Which biaxial strain in the (111) plane gives TiCoSb (half-Heusler) a band gap of 1.026 eV? We accept any result within 0.005 eV. To find out, we run PBE calculations in CP2K 2026.2. Keep in mind that only a few settings are available. They are -3, -2, -1 and 0 %.

First we try 0 %. We obtain 1.089 eV. The first run sat at one end of the range of settings, and its result came out too high. That leaves settings on one side only. The next run, at -1 %, gives 1.062 eV. From the last two runs, a linear estimate gives about -2.3 %. The nearest available setting is -2 %. It yields 1.027 eV. This result is within the tolerance. No more runs are needed.